## The minimum direct gap of crystals that contain calcium: a targeted search

Which of 9 crystals that contain calcium has a minimum direct gap of 1.22 eV, within 0.20 eV? The candidates are calculated one by one with PW91 in GPAW.

For each candidate, the formation energy has been obtained in earlier calculations. These values are as follows.

```
candidate	structure	formation energy (eV/atom)
CaPdCl6	R-3	-1.1275
CaF2	Pnma	-3.9038
CaF2	rutile	-3.9181
SrCaF4	R-3m	-3.9475
CaPdF6	R-3	-2.3169
CaPdBr6	R-3	-0.9526
Ca2InAgO4	P4/mmm	-1.7047
CaF2	P4/mmm	-3.7155
CaF2	Pmc2_1	-3.7730
```

Earlier results for crystals that contain calcium show that those with a higher formation energy mostly have a smaller minimum direct gap. This guides the choice of candidates.

1. The first candidate is CaF2 (P4/mmm), whose minimum direct gap comes out as 5.79 eV.
2. The result lies above the target. Moving to a higher formation energy, the next candidate is Ca2InAgO4, at −1.7047 eV/atom, and it gives 1.79 eV.
3. A straight line through the last two results puts the target at a formation energy of about −1.4182 eV/atom. CaPdCl6 comes nearest among those left, at −1.1275 eV/atom. It gives 1.18 eV.

Having reached the target after three runs, the search ends with this crystal.